To see where the minimum direct gap of Si (diamond) comes to 2.434 eV within 0.007 eV, I varied the biaxial strain in the (001) plane and calculated each case with LDA in Elk. The crystal structures I started from were relaxed with r2SCAN. I can't choose the setting freely. The runs can be done at -2.4, -1.6, -0.8 and 0 % and at no other values.

At -2.4 %, the first result was 2.393 eV. The value from my first run was too low, and that run had used the last setting available in that direction. That left one side only, so I tried -1.6 % and got 2.437 eV. This is close enough to 2.434 eV, and the search ended with that run.